Calculations with MACE-MPA-0 in MACE search 13 crystals that contain molybdenum for a mean nearest-neighbour distance of 2.4661 Å, within 0.0300 Å, one candidate at a time.

For every candidate, the mean atomic mass is available beforehand and appears in the table below.

| candidate | structure | mean atomic mass (u) |
|---|---|---|
| CrMoN2 | P3m1 | 44.0 |
| MoP | rock salt | 63.5 |
| HfMoS5 | I4mm | 62.1 |
| TaMo3Si4Ge4 | I4mm | 72.6 |
| Hf2TiMoO8 | Pmm2 | 52.4 |
| La2MoSbS2 | P-4m2 | 93.3 |
| NbMo2 | Fmmm | 94.9 |
| MoAs | NiAs type | 85.4 |
| Nb3AlCuMo3 | R3 | 82.1 |
| Mo2C | P-31m | 68.0 |
| CrAlMo | I4mm | 58.3 |
| W2MoO9 | P4/mmm | 50.6 |
| Mn3MoGe4 | R3 | 68.9 |

Earlier results indicate that, within crystals that contain molybdenum, the mean nearest-neighbour distance is mostly larger where the mean atomic mass is higher. This trend guides the selection.

The first candidate is CrMoN2, and its mean nearest-neighbour distance is 2.0961 Å. Since the value is too low, the search moves to MoP, whose mean atomic mass is higher at 63.5 u. Its result is 2.4573 Å. This matches the target of 2.4661 Å, and the search stops after two runs.